The aim is to find, among 13 point defects in crystals that contain oxygen, one whose change in volume per atom is 0.84 % to within 0.20 %. Each candidate is calculated in turn with MACE-MPA-0+D3(BJ), using MACE.

We already have the distance to the site's neighbours for all candidates from earlier calculations. Here they are:

```
candidate  crystal structure                                          defect  mean distance to neighbours (Å)
HgO                     Pnma                      Ga-doped, cell of 32 atoms                            1.873
Zr4HfO10              I4/mmm                                           25% Y                            2.329
LiNbZnO4              P4_122                      Ti-doped, cell of 28 atoms                            2.005
SiGeO4                  Cmmm  12.5% N, −1% biaxial strain in the (001) plane                            1.822
GaInO3                   R32                      Ge-doped, cell of 40 atoms                            1.964
MgZn4O5                  R3m                      Al-doped, cell of 30 atoms                            1.800
YVO4                I4_1/amd                      Hf-doped, cell of 36 atoms                            1.937
LiNbO3                   R3c                      Se-doped, cell of 40 atoms                            2.451
MgZnCdO3                  Cm                       N-doped, cell of 24 atoms                            2.080
BaSrZr2O6              I-42m                      Hf-doped, cell of 40 atoms                            2.092
GaIn3O6                   R3                      Zn-doped, cell of 40 atoms                            2.139
Ba2ZrTiO6              Fm-3m                      Nb-doped, cell of 40 atoms                            2.014
MgZn5O6                   Cm                                         16.7% N                            1.951
```

For point defects in crystals that contain oxygen, earlier calculations suggest that the distance to the site's neighbours and the change in volume per atom tend to rise together: a larger distance to the site's neighbours mostly means a larger change in volume per atom. That guides which candidate to try.

First up is Ti-doped LiNbZnO4, with a change in volume per atom of −1.35 %. That is too low, so a crystal with a larger distance to the site's neighbours is next: Zr4HfO10 with 25% Y, whose distance to the site's neighbours is 2.329 Å. It gives 3.66 %. From a straight line through the last two results, the target lies at a distance to the site's neighbours of about 2.147 Å. The best match left is Zn-doped GaIn3O6, with 2.139 Å, and it gives 0.81 %. That matches the target of 0.84 %, and the search ends after three runs.